For GaInSb2 (R3m), the lattice parameter c depends on the pressure. This search finds the pressure that gives a lattice parameter c of 21.362 Å, within 0.020 Å. The calculations are done with LDA in SIESTA. Calculations are restricted to the settings 0, 1, 2 and 4 GPa.

A first calculation is made at 2 GPa. It returns 21.571 Å. The current value is too high. It is known that pressure usually shortens the lattice parameters. The search therefore moves to 4 GPa, which gives 21.359 Å. This meets the tolerance. The workflow ends the search. An interpolation between the runs puts the exact value of 21.362 Å at about 3.97 GPa.